**Searching among crystals that contain antimony for a given maximum zone-centre phonon frequency without LO shift**

This search looked for a crystal among 8 crystals that contain antimony with a maximum zone-centre phonon frequency without LO shift of 360.1 cm⁻¹, within 8.0 cm⁻¹. The maximum zone-centre phonon frequency without LO shift was computed one candidate at a time, with PET-OMAD-S+D3(BJ) in UPET. From earlier calculations, the bulk modulus of every candidate was already known. These values are listed below.

\begin{tabular}{lrr}
\hline
candidate & structure & bulk modulus (GPa) \\
\hline
Sb2TeSeS & R3m & 39.65 \\
Al4SbAsP2 & Cm & 72.88 \\
B5SbAs2P2 & I-4m2 & 142.12 \\
Ga3SbAsP & Imm2 & 67.84 \\
GaIn4Sb2As3 & Cm & 54.21 \\
BiSbTeSe2 & C2/m & 47.26 \\
AlGaInSb3 & Cm & 51.95 \\
Al5GaSb2P4 & Cm & 72.92 \\
\hline
\end{tabular}

Earlier results showed a trend for crystals that contain antimony: those with a higher bulk modulus mostly had a higher maximum zone-centre phonon frequency without LO shift. This guided which candidate was tried. The first candidate was Sb2TeSeS, with a calculated maximum zone-centre phonon frequency without LO shift of 235.6 cm⁻¹. The value was too low. The next candidate therefore had a higher bulk modulus: Ga3SbAsP, with 67.84 GPa, which gave 337.8 cm⁻¹. A linear estimate based on the last two results gave a bulk modulus of about 73.99 GPa. The closest remaining candidate, Al5GaSb2P4 at 72.92 GPa, gave 440.6 cm⁻¹. Since the result was above the target, I moved to a lower bulk modulus and took Al4SbAsP2 (72.88 GPa). This gave 427.8 cm⁻¹. The search was stopped because no untried candidate had a bulk modulus between 67.84 GPa and 72.88 GPa, which was the range where the results and the search rule placed the wanted crystal. The nearest value found was 337.8 cm⁻¹, for Ga3SbAsP.